The task is to find which of 12 crystals of space group I4/mmm that contain gold has a density of 18.1 g/cm³, within 0.3 g/cm³. We shall calculate the density with MACE-MPA-0 in MACE, taking one candidate after another.

The mean atomic mass is already known for all the candidates. It is listed below.

| candidate | mean atomic mass (u) |
|---|---|
| Au2Pd | 166.79 |
| TiAu2 | 147.27 |
| Au3Pd | 174.33 |
| NdAu2Si2 | 118.87 |
| Zr2Au | 126.47 |
| Ta8Au | 182.73 |
| Ba3Au2O6 | 81.99 |
| AuSn3 | 138.28 |
| Au2SeO2 | 100.98 |
| Au | 196.97 |
| InAuSn | 143.50 |
| V8Au | 67.17 |

Among crystals of space group I4/mmm that contain gold, a higher mean atomic mass has mostly gone with a higher density in earlier results, and this helps us decide what to try next. We begin with InAuSn, which gives a density of 9.9 g/cm³. That is too low, so we pick a crystal with a higher mean atomic mass: Au, whose mean atomic mass is 196.97 u. It gives 18.0 g/cm³. Au meets the target with 18.0 g/cm³.